### Searching crystals that contain niobium for a target formation energy

This search asks which of 10 crystals that contain niobium reaches a formation energy of −1.007 eV/atom, within 0.020 eV/atom. The formation energy is computed for a single candidate at each step, with PBE+D3(BJ) in VASP. Earlier calculations give the mean nearest-neighbour distance of each candidate, listed below.

| candidate | structure | mean nearest-neighbour distance (Å) |
|---|---|---|
| NbPt2Te5Se | P3m1 | 2.691 |
| NbSnS4 | C2/m | 2.491 |
| Ti2NbReS8 | P3m1 | 2.422 |
| NbMoSeS3 | Cm | 2.436 |
| Nb3VTe4Se4 | P3m1 | 2.663 |
| NbWTeSe3 | P3m1 | 2.598 |
| NbW2MoSe5S3 | Pm | 2.463 |
| ZrHfNb2O8 | Pmm2 | 2.052 |
| Nb2W2TeSe7 | P3m1 | 2.581 |
| TaNbS4 | P-3m1 | 2.466 |

We let earlier results for crystals that contain niobium guide the choice. In those, the ones with a larger mean nearest-neighbour distance mostly have a higher formation energy.

For NbW2MoSe5S3, the first candidate, we obtain −0.787 eV/atom. That is too high, so the next candidate should have a smaller mean nearest-neighbour distance: Ti2NbReS8, with 2.422 Å. It gives −1.028 eV/atom. Drawing a straight line through the two latest results suggests a mean nearest-neighbour distance of about 2.426 Å. The closest remaining candidate is NbMoSeS3 (2.436 Å), which gives −1.008 eV/atom. This crystal is the one we were looking for, and the search stops here.